### Determination of the biaxial strain in the (0001) plane that yields a target strain normal to the plane in ZnS (P6_3mc)

Calculations with PBE in VASP 6.6.1 are used to find the biaxial strain in the (0001) plane at which the strain normal to the plane of ZnS (P6_3mc) is 0.44 %, within 0.09 %. Runs can be performed at -1.6, -0.8, +0.8 and +1.6 % and at no other settings.

A first calculation at −1.6 % gives 0.96 %.

The current value is too high. It is known that a crystal that is stretched in a plane usually gets thinner across it. The search therefore moves to −0.8 %, which yields 0.48 %.

The result is within the tolerance, so the search is complete after two runs.